We need the biaxial strain in the (0001) plane that brings the maximum atomic spin moment of ZrV2Se5S (P3m1) to 0.59 μB, within 0.03 μB. Runs are made with LDA in VASP 6.6.1. The crystal structures were relaxed beforehand with PBE+D3(BJ). The run grid is fixed at -3.6, -2.4, -1.2 and 0 %. Points between these settings cannot be run.

We begin at 0 % and get 0.70 μB. Too high on the first run, which used an end setting. The remaining settings all lie on one side. Next: -2.4 %. Result: 0.43 μB. A straight line through the last two runs reaches the target at about -1.0 %. The nearest available setting is -1.2 %. It gives 0.58 μB. This falls within the tolerance, and the search is done.